Share of N replaced by As required for a target lattice parameter a in GaIn3N4 (Pm)

Sought: the share of N replaced by As that gives GaIn3N4 (Pm) a lattice parameter a of 8.19 Å ± 0.10 Å. Method: PET-MAD-S 1.6. Program: UPET. Calculations are available only at 0, 25, 50, 87.5 and 100 %.

At 25 %, the calculation yields 8.64 Å. This is too high. The direction of the dependence is not yet known, so a second run is made at 87.5 %. It gives 9.82 Å. A straight line through the last two runs reaches the target at about 1 %. The nearest available setting is 0 %, which gives 8.18 Å. This satisfies the tolerance for the target value 8.19 Å, and the search ends after three runs.